A search for band gap among crystals of space group R3m

Among 12 crystals of space group R3m, which one reaches a band gap of 2.249 eV, within 0.090 eV? Calculations with HSE06@PBE in GPAW go through them one at a time. For the record, PBEsol was used to relax the crystal structures before these values were calculated.

For every candidate, the mean atomic mass is known in advance, as the table shows.

| candidate | mean atomic mass (u) |
|---|---|
| K2SeI3Br3 | 86 |
| ZnHgS2 | 83 |
| SiC3 | 16 |
| SnPbTeS | 121 |
| Li3NbTeS3 | 42 |
| ZnPbS2 | 84 |
| Cs2ZrI3Cl3 | 94 |
| YAlAsP | 55 |
| CdHgS2 | 94 |
| ZrSn2N4 | 55 |
| LiSbSO | 44 |
| Al3InAsP3 | 45 |

Previous results for crystals of space group R3m point to a simple pattern. Where the mean atomic mass is higher, the band gap is mostly smaller, and the search follows that.

The search opens with ZrSn2N4, and the result is 1.991 eV. The result is below the target. Moving to a lower mean atomic mass, we try LiSbSO (44 u), which gives 2.195 eV. This crystal meets the target, so the search is done.